**The transverse speed of sound of crystals of space group P4/mmm and a search for a target value**

Using SevenNet-l3i5 in SevenNet, I calculate the transverse speed of sound of one candidate at a time until one of 13 crystals of space group P4/mmm reaches 2.8 km/s, within 0.1 km/s.

The following table lists the mean nearest-neighbour distance for every candidate, as known from earlier calculations.

| candidate | mean nearest-neighbour distance (Å) |
|---|---|
| ZrSnPb2O6 | 2.24 |
| CuIr | 2.67 |
| GaInS2 | 2.73 |
| Mg3ZnO4 | 2.13 |
| AlCuRh2 | 2.59 |
| BaTaNO2 | 2.24 |
| CsPbBrCl2 | 3.13 |
| Ca6SiSnO2 | 2.59 |
| Ca6SiGeO2 | 2.55 |
| NbCo2Ru | 2.65 |
| Cd2TeS | 2.91 |
| Rb2Zr2O5 | 2.27 |
| NaCuF2 | 2.28 |

For crystals of space group P4/mmm, earlier results suggest that the transverse speed of sound is mostly lower where the mean nearest-neighbour distance is larger. I let this guide the search.

My first calculation is for BaTaNO2, and it gives 3.6 km/s. Too high, so the next candidate should have a larger mean nearest-neighbour distance. I pick Ca6SiGeO2, with 2.55 Å, which gives 3.6 km/s. The result lies above the target. Next I take GaInS2, with a larger mean nearest-neighbour distance of 2.73 Å, and obtain 2.1 km/s. If I draw a straight line through the last two results, the target falls at a mean nearest-neighbour distance of about 2.65 Å. The closest remaining candidate is NbCo2Ru, at 2.65 Å, and it yields 2.0 km/s. For NbCo2Ru the result went against the rule of thumb and away from the target. This tells me that more than the mean nearest-neighbour distance matters, and I go on with the search. To bring the value up, I go to a crystal with a smaller mean nearest-neighbour distance: AlCuRh2 (2.59 Å). It gives 2.9 km/s. This candidate is the one I wanted, found after five runs.